**Finding the biaxial strain in its plane that gives InTe (single layer) the wanted electron affinity**

The question here is at which biaxial strain in its plane the electron affinity of InTe (single layer) reaches 3.94 eV, within 0.02 eV. Calculations with PW91 in GPAW are used to answer it. The available settings are limited to -1, 0, +1 and +2 %, and no runs are possible between or beyond them.

A first run at 0 % gives 4.09 eV. The value is too high, and a single run does not indicate the direction. A second run at -1 % therefore follows, and it gives 3.95 eV. With this result inside the tolerance, the search for 3.94 eV is complete after two runs.